# Finding a crystal with a target minimum direct gap among crystals that contain antimony

This search runs through 13 crystals that contain antimony, one PBEsol calculation in VASP 6.6.1 at a time, until a minimum direct gap of 2.20 eV, within 0.10 eV, turns up. The table below shows the formation energy of every candidate, taken from earlier calculations.

```
candidate,structure,formation energy (eV/atom)
ZnCdSb2O7,Imma,-1.422
LaSb3O8,Cm,-1.909
Al2GaInSb4,Pm,-0.084
Sr3SbN,Pm-3m,-0.997
Al4Bi2SbP,Pmm2,-0.051
TaPbSbO6,F-43m,-1.967
Sr2AlSbO6,Fm-3m,-2.655
Li4YSbO6,C2,-2.318
Al3In2Sb3As2,Cm,-0.173
K2Sb4S7,C2/c,-0.568
Al4SbAs3,R3m,-0.322
MgGeSb2,Pna2_1,-0.025
Sr6SbPN2,P4/mmm,-0.924
```

Among crystals that contain antimony, a higher formation energy mostly goes with a smaller minimum direct gap, according to earlier results. The search uses this to pick its next candidate.

For Al4SbAs3, the first candidate, the calculation returns 0.67 eV. Too low. We turn to ZnCdSb2O7, whose formation energy is lower at -1.422 eV/atom, and obtain 0.83 eV. To raise the value, we try Sr2AlSbO6, with a formation energy of -2.655 eV/atom, which is lower. It returns 2.18 eV. The result meets the target of 2.20 eV, so this crystal is the answer.